## Finding the biaxial strain in the (001) plane that gives Al2Ga2InAs5 (I-4m2) a chosen mean nearest-neighbour distance

The biaxial strain in the (001) plane is varied until the mean nearest-neighbour distance of Al2Ga2InAs5 (I-4m2), calculated with SevenNet-l3i5 in SevenNet, lies within 0.0010 Å of 2.5238 Å. Calculations are available only at 0, +1, +2 and +3 %.

The first run, at 0 %, gives 2.5154 Å. The value so far is too low. Since stretching a crystal usually moves its atoms apart, the next setting is +2 %, which gives 2.5323 Å. A straight line through the last two runs reaches the target at about +1.0 %. The nearest available setting, +1 %, gives 2.5239 Å. That lies close enough to the target of 2.5238 Å, and the search stops here.

The table below lists all runs in the order in which they were made.

```
strain (%)  mean nearest-neighbour distance (Å)
0                                        2.5154
2                                        2.5323
1                                        2.5239
```